To find the strain along [010] under uniaxial stress at which the volume per atom of NbW4 (Fmmm) comes to 15.834 Å³, give or take 0.008 Å³, I did a series of PBEsol runs in VASP. Runs are possible at -3, -2, -1 and 0 % and at no other settings.

The first run, at −2 %, gives 15.887 Å³.
The result so far is too high. Since stretching a crystal usually gives it more volume, I moved to −3 %, which gives 15.835 Å³.
The target of 15.834 Å³ is met within the tolerance, and the search stops.